Among 13 crystals that contain hafnium, I'm looking for one whose volume per atom comes to 9.7 Å³, within 0.5 Å³. Method: PBEsol in VASP, one candidate per run.

For reference, the mean atomic mass of each candidate, known beforehand:

```
candidate      structure  mean atomic mass (u)
Hf2TiTaSi4          Pmmm                    87
HfSnSe2S2             P1                    87
HfAg5Sn2            Pmm2                   119
Hf3VO8              C222                    60
HfTiZn2Cu4Se8         C2                    78
HfTi3V2N6           Pmm2                    42
HfWH2O6              R-3                    46
HfTiWMoO8             Pm                    53
Hf5Si4N             R-3m                   102
Sr2HfNbO6           I4/m                    54
BaSrHf2O6           Cmmm                    68
HfTi5Ge4            P4/m                    71
Zr2HfNbO8           C222                    48
```

For crystals that contain hafnium, previous results show the volume per atom is mostly larger where the mean atomic mass is higher. We use this to pick the next candidate.

1. I started with Zr2HfNbO8, which gives a volume per atom of 13.8 Å³.
2. The result is above the target, so the next candidate should have a lower mean atomic mass. HfTi3V2N6 has 42 u and comes out at 9.4 Å³.

This crystal fits the target of 9.7 Å³. The search ends here.